**Screening crystals of space group Cm by mean nearest-neighbour distance**

The question is which of 14 crystals of space group Cm reaches a mean nearest-neighbour distance of 2.0293 Å, to within 0.0200 Å. Each candidate is calculated separately with SevenNet-0, using SevenNet.

Below, the candidates are listed together with their mean atomic mass, which is known beforehand.

```
candidate,mean atomic mass (u)
FeCoPd4,90.1
ZrHfSi2O8,37.8
Y3Sc2InN6,46.3
Ga2In2As3P,78.1
Si2Sn3,82.5
Cd2PbTe2Se,127.7
Al2CuAg,56.3
SiGeSn,73.1
Zn2CdO3,48.5
Sc3AlIn2N6,39.6
SiSn,73.4
SiSnPbC,91.5
La2Al6AuPt,83.2
Si5Sn7,80.9
```

To decide which candidate to try, we use what is known about crystals of space group Cm. Earlier results show that those with a higher mean atomic mass mostly have a larger mean nearest-neighbour distance.

The first candidate is Ga2In2As3P. Its mean nearest-neighbour distance comes out as 2.5136 Å. The result is above the target. The next choice is a crystal with a lower mean atomic mass: ZrHfSi2O8, at 37.8 u. It gives 1.7620 Å. Linear estimate from the last two results: mean atomic mass about 52.1 u. The nearest remaining candidate, Zn2CdO3 at 48.5 u, gives 2.0352 Å. This result is within the tolerance, so this is the crystal being sought.